Screening films with (0001) faces by surface energy

Among 16 films with (0001) faces, we look for one with a surface energy of 2.796 J/m², within 0.090 J/m². The surface energy is calculated for one candidate at a time with MEAM in LAMMPS 22 Jul 2025.

Here is the mean nearest-neighbour distance for each candidate, as found in earlier calculations.

| candidate | crystal structure | film | mean nearest-neighbour distance (Å) |
|---|---|---|---|
| Ag(0001) | hcp | 12.0 Å | 2.847 |
| FeCo2(0001) | CdI2 type | 18.5 Å | 2.494 |
| Fe2Ni(0001) | CdI2 type | 12.1 Å | 2.412 |
| Al(0001) | hcp | 11.7 Å | 2.833 |
| Co(0001) | hcp | 6.0 Å | 2.455 |
| Fe4Co(0001) | R-3m | 4.1 Å | 2.363 |
| Ti(0001) | hcp | 20.9 Å | 2.898 |
| Al3Ni2(0001) | P-3m1 | 4.9 Å | 2.417 |
| Ir(0001) | hcp | 6.7 Å | 2.711 |
| MnFe2(0001) | CdI2 type | 4.9 Å | 2.399 |
| Cu(0001) | hcp | 4.1 Å | 2.471 |
| Pd(0001) | P6_3/mmc | 6.8 Å | 2.740 |
| Pb(0001) | hcp | 5.8 Å | 3.344 |
| CoCu2(0001) | P-3m1 | 6.3 Å | 2.526 |
| Fe4CoNi2(0001) | R-3m | 5.7 Å | 2.381 |
| LiMg2(0001) | P6_3/mmc | 7.6 Å | 3.038 |

Among films with (0001) faces, a larger mean nearest-neighbour distance has mostly gone together with a lower surface energy in earlier results, and the search makes use of this.

We start with Fe4CoNi2(0001). Its surface energy is 2.291 J/m². To bring the value up toward the target, we take Fe4Co(0001), with a smaller mean nearest-neighbour distance of 2.363 Å. Its result is 2.806 J/m². The target of 2.796 J/m² has now been reached closely enough, and this crystal ends the search after two runs.